This search determines the biaxial strain in the (010) plane that brings the density of WS3 (Imma) to 6.265 g/cm³ (tolerance 0.010 g/cm³). Each run is a PBEsol calculation in GPAW. Runs are available only at -1, 0, +1 and +2 %.

The first run, at 0 %, gives 6.181 g/cm³. Because stretching a crystal usually lowers its density, a value that is too low calls for a move toward -1 %. That run gives 6.269 g/cm³. The search is complete after two runs, since this value is within the tolerance. By interpolation between runs, a value of exactly 6.265 g/cm³ corresponds to about -0.95 %.